## The minimum direct gap across crystals that contain selenium and how to locate a target value

We have 9 crystals that contain selenium and want one with a minimum direct gap of 0.838 eV, give or take 0.050 eV. The minimum direct gap is calculated with PBE+D3, using GPAW, for one crystal at a time. The crystal structures were relaxed beforehand with a different method, LDA. To guide the search we use the mean atomic mass, already known for each candidate and listed below.

```
candidate,structure,mean atomic mass (u)
Mg3SeS2,P-3m1,36
BeCdTeSe,Pmm2,82
Zn2Cd2SeS3,Pmm2,66
Li2In2Se3S,C2,64
Zn3SeS2,Cc,57
Mg2Cd2SeS3,Pmm2,56
ZnCdTeSe,Pmm2,96
MgZnSe2,P6_3mc,62
Be2Cd2SeS3,Pmm2,52
```

For crystals that contain selenium, earlier results give a useful rule: the mean atomic mass and the minimum direct gap mostly move in opposite directions, so a higher mean atomic mass points to a smaller minimum direct gap. We let this guide the search.

For Mg2Cd2SeS3, our first candidate, the calculation gives 1.802 eV. Since we are above the target, we move to a higher mean atomic mass. The candidate is BeCdTeSe (82 u), and it gives 1.157 eV. A straight line through the last two results puts the target at a mean atomic mass of about 95 u. Of the candidates left, ZnCdTeSe comes nearest, with 96 u, and it gives 0.695 eV. After three runs, the search ends without a match. The results so far, together with the rule that guided the search, place the wanted crystal at a mean atomic mass between 82 u and 96 u, but none of the untried candidates falls in that range. The closest result was that of ZnCdTeSe, at 0.695 eV.